For CuO (P4_2/mmc), the share of O replaced by N giving a lattice parameter a of 2.900 Å, within 0.001 Å, was sought. The runs used r2SCAN in VASP 6.6.1. Runs were available for 0, 6.25, 12.5 and 25 %, and only for these.

Starting at 25 %, the calculation returned 2.891 Å. The first run used a setting at one end of the range and gave a value that was too low. The search therefore moved to the only side left and tried 6.25 %, which gave 2.895 Å. The last step went the right way but not far enough, so 0 %, further on, was run next. It gave 2.900 Å. Since this met the target within the tolerance, the search was complete after three runs.